To identify, among 8 point defects in crystals that contain lead, a crystal with a defect formation energy of 5.192 eV to within 0.200 eV, PBEsol calculations in Quantum ESPRESSO are carried out for one candidate after another. The outward shift of the neighbours of every candidate is already known from previous calculations. The values are as follows.

| candidate | crystal structure | defect | mean outward shift of neighbours (Å) |
|---|---|---|---|
| Pb2SeS | Pmmm | Se vacancy, +0.75% biaxial strain in the (100) plane, cell of 31 atoms | -0.1 |
| Pb6Te2Se3S | Pm | Se-on-Pb antisite (site 2 of 6), cell of 24 atoms | 0.1 |
| SrGe2PbO6 | P4/mmm | Ge vacancy, cell of 29 atoms | 0.2 |
| CaPb3 | Cu3Au type | Ca-on-Pb antisite, cell of 32 atoms | 0.0 |
| WMoPb2O8 | I-4 | Pb vacancy (site 1 of 2), cell of 23 atoms | 0.2 |
| Pb3TeSe2 | P2/m | Se vacancy (site 3 of 3), cell of 23 atoms | -0.1 |
| Sr2PbO4 | Pbam | Sr vacancy, cell of 27 atoms | 0.2 |
| Cs2PbO3 | Cmcm | O vacancy (3-fold site), cell of 35 atoms | -0.2 |

Which candidate to try is decided with reference to point defects in crystals that contain lead, for which earlier work shows that a larger outward shift of the neighbours is mostly accompanied by a higher defect formation energy. The first candidate is the Ca-on-Pb antisite in CaPb3, whose defect formation energy comes out at -0.786 eV. As the result falls short of the target, the next candidate should have a larger outward shift of the neighbours. The Ge vacancy in SrGe2PbO6, with 0.2 Å, yields 5.336 eV. This is the crystal that was sought, and the search ends after two runs.